We want to find the isotropic strain at which ZnSe (zinc blende) has an energy above the undeformed crystal of 42 meV/atom, give or take 2 meV/atom. The runs use r2SCAN in the unnamed code. You can choose from -3, -2.5, -2, -1.5, -1 and -0.5 %. Other settings cannot be run.

Running at -1 % first, we obtain 4 meV/atom. The current result is too low. It is known that the energy rises as the crystal is deformed further, so the search continues with -1.5 %. This gives 10 meV/atom. The direction is right and the step was too short. Going on to -2 %, we get 18 meV/atom.

We keep going the same way, now to -2.5 %, since the last step did not reach the target. The result is 28 meV/atom. Still short of the target after a step in the right direction. At -3 %, further along, the value is 42 meV/atom. At -3 % we reach 42 meV/atom, so the target is met. In all, five runs were needed.